Finding the biaxial strain in the (111) plane that gives CdF2 (fluorite) a chosen mean nearest-neighbour distance

Using UPET with PET-OMat-S+D3(BJ), we search for the biaxial strain in the (111) plane giving CdF2 (fluorite) a mean nearest-neighbour distance of 2.3418 Å, within 0.0030 Å. The available settings are 0, +0.8, +1.6 and +2.4 %, and runs are limited to these.

The first run, at 0 %, gives 2.3614 Å. Starting from an extreme setting left just one direction open once the first value proved too high. Next in line is +1.6 %, which yields 2.3260 Å. Drawing a straight line through the last two points puts the target near +0.89 %. We run the closest available setting, +0.8 %, and get 2.3426 Å. This lies within the tolerance of the target, so the search ends after three runs.